**Matching a desired formation energy within crystals that contain hafnium**

From a pool of 13 crystals that contain hafnium, one candidate at a time is calculated with RPBE in VASP 6.6.1, with the goal of finding a formation energy of -1.50 eV/atom to within 0.10 eV/atom. The table below lists the previously known mean atomic mass of each candidate.

```json
[
  {"candidate": "Hf3NbN4", "structure": "Pm-3m", "mean atomic mass (u)": 85.6},
  {"candidate": "SrHfO3", "structure": "P4/mbm", "mean atomic mass (u)": 62.8},
  {"candidate": "ZrHf2TiN4", "structure": "I-4m2", "mean atomic mass (u)": 69.0},
  {"candidate": "HfTa3C4", "structure": "Pm-3m", "mean atomic mass (u)": 96.2},
  {"candidate": "HfSi2N4", "structure": "I-42d", "mean atomic mass (u)": 41.5},
  {"candidate": "ZrHfSn2O6", "structure": "P4/mmm", "mean atomic mass (u)": 60.3},
  {"candidate": "ZrHfGeSnO8", "structure": "I-4", "mean atomic mass (u)": 49.1},
  {"candidate": "ZrHfN2", "structure": "P-6m2", "mean atomic mass (u)": 74.4},
  {"candidate": "HfNbC2", "structure": "P4/mmm", "mean atomic mass (u)": 73.9},
  {"candidate": "BaSrHf2O6", "structure": "Pmm2", "mean atomic mass (u)": 67.8},
  {"candidate": "HfWSe8", "structure": "P422", "mean atomic mass (u)": 99.4},
  {"candidate": "SrHfAl2O6", "structure": "R32", "mean atomic mass (u)": 41.6},
  {"candidate": "HfNb3", "structure": "P-6m2", "mean atomic mass (u)": 114.3}
]
```

Among crystals that contain hafnium, previous calculations show that a higher mean atomic mass generally accompanies a higher formation energy. The selection is informed by this correlation.

1. The first candidate, BaSrHf2O6, gives a formation energy of -3.19 eV/atom.
2. As this falls short of the target, a crystal with a higher mean atomic mass is chosen next: HfWSe8, with 99.4 u, which gives -0.37 eV/atom.
3. A straight line through the last two results places the target at a mean atomic mass of about 86.7 u. Of the remaining candidates, Hf3NbN4 (85.6 u) comes closest and gives -1.35 eV/atom.
4. The result is above the target, so HfNbC2, with a lower mean atomic mass of 73.9 u, is calculated next and gives -0.81 eV/atom.
5. HfNbC2 does not follow the expected trend, as its result lies further from the target. Evidently the mean atomic mass is not decisive on its own, and further candidates are calculated. Since the result lies above the target, the next candidate should have a lower mean atomic mass. The choice is ZrHf2TiN4 (69.0 u), giving -1.54 eV/atom.

As this matches the target within the tolerance, the crystal sought has been found and the search terminates.